Calculations with LDA in SIESTA are used to find the biaxial strain in the (0001) plane at which Co2Cu3 (R-3m) has a net spin moment per atom of 0.581 μB, to within 0.004 μB. The crystal structures had been relaxed beforehand with PBEsol. Calculations are available for -3, -1.5, 0, +1.5 and +3 % only.

The first calculation, at 0 %, results in 0.567 μB. The value falls short of the target, but the direction of change cannot be told from a single run. A further run at +1.5 % gives 0.582 μB. The target is thus met within the tolerance after two runs.